Finding a wanted Debye temperature among crystals that contain tin

Find one of 11 crystals that contain tin whose Debye temperature is 229 K, within 10 K. You compute the candidates one after another using PBE in CP2K.

The following table shows, for each candidate, the volume per atom that earlier calculations report.

```
candidate    structure  volume per atom (Å³)
Ag3Sn       Cu3Au type                 19.78
SiGe2SnO8         Pmmm                 10.22
SiSn3C4          P-43m                 14.93
Sn2SeS            R-3m                 26.73
Si2Ge3Sn          P3m1                 24.71
SnPb3S4         P4/mmm                 27.08
Si7Sn            P-43m                 22.09
SnPb3              R3m                 42.31
MgCdSn2O6           R3                 12.84
GeSnO4           F-43m                 25.29
SnPb3Se2S2        Pmmm                 28.16
```

Past results for crystals that contain tin guide the search. In these crystals a larger volume per atom mostly means a lower Debye temperature.

The search begins with Si7Sn. The calculation yields a Debye temperature of 505 K. The result lies above the target. You move to a larger volume per atom and pick SnPb3 (42.31 Å³), which yields 119 K. The result lies below the target. You move to a smaller volume per atom and pick SnPb3S4 (27.08 Å³), which yields 233 K. The value is close enough to 229 K, so this crystal is the answer.